## Setting the minimum direct gap of Mg2Zn3CdSe6 (P3m1) by adjusting the biaxial strain in the (11-20) plane

Using WC in SIESTA 5.4.2, we look for the biaxial strain in the (11-20) plane that brings the minimum direct gap of Mg2Zn3CdSe6 (P3m1) to 1.169 eV, within 0.001 eV. The runs are restricted to -1, -0.5, 0, +0.5 and +1 %. No other settings can be used.

Starting at 0 %, the result is 1.165 eV.

The value is too low, but one run alone does not tell us which way to move. A second run at -1 % gives 1.171 eV.

A straight line through the last two runs reaches the target at about -0.67 %. The nearest available setting is -0.5 %, which gives 1.169 eV.

That is within the tolerance, and the search is complete.

For reference, all runs are set out here in chronological order.

| strain (%) | minimum direct gap (eV) |
|---|---|
| 0 | 1.165 |
| -1 | 1.171 |
| -0.5 | 1.169 |